Screening of films that contain tin by surface energy

Among 14 films that contain tin, a crystal with a surface energy of 2.52 J/m², to within 0.04 J/m², was sought. Candidates were calculated one after another with PBE, using GPAW.

Earlier calculations had already provided the mean nearest-neighbour distance for each candidate, as shown below.

| candidate | crystal structure | film | mean nearest-neighbour distance (Å) |
|---|---|---|---|
| PtSnSe(001) | P2_13 | 9.5 Å | 2.5230 |
| BeSnAs2(11-20) | R3m | 6.0 Å | 2.3632 |
| GeSnN2(010) | Ima2 | 3.9 Å | 1.8926 |
| Li3ZnSn(11-20) | R3m | 4.6 Å | 2.7131 |
| Ge2SnTe2Se(010) | Cm | 8.5 Å | 2.7416 |
| InSn(010) | C2/m | 11.3 Å | 3.0863 |
| CuSnAs2(110) | I-42d | 6.2 Å | 2.5245 |
| MgCu2SnSe4(100) | C2/m | 6.3 Å | 2.4533 |
| MnNi2Sn(110) | Heusler | 4.3 Å | 2.5137 |
| CuAg2Sn(010) | P2_1/m | 4.6 Å | 2.7500 |
| CuAuSn8(010) | C222 | 17.7 Å | 2.7883 |
| SnPbTeSe(11-20) | R3m | 6.7 Å | 2.8098 |
| Si5SnC6(10-10) | P31m | 4.8 Å | 1.8330 |
| SiSn2C(11-20) | P3m1 | 7.8 Å | 2.2686 |

For films that contain tin, previous results indicated that the mean nearest-neighbour distance and the surface energy mostly moved in opposite directions, those with a larger mean nearest-neighbour distance having a lower surface energy. This informed the selection.

The first candidate was CuAg2Sn(010), whose surface energy came out as 0.66 J/m². Being too low, the result led to the choice of Si5SnC6(10-10), a crystal with a smaller mean nearest-neighbour distance of 1.8330 Å, which yielded 2.54 J/m². The crystal was therefore the one sought, and the search concluded.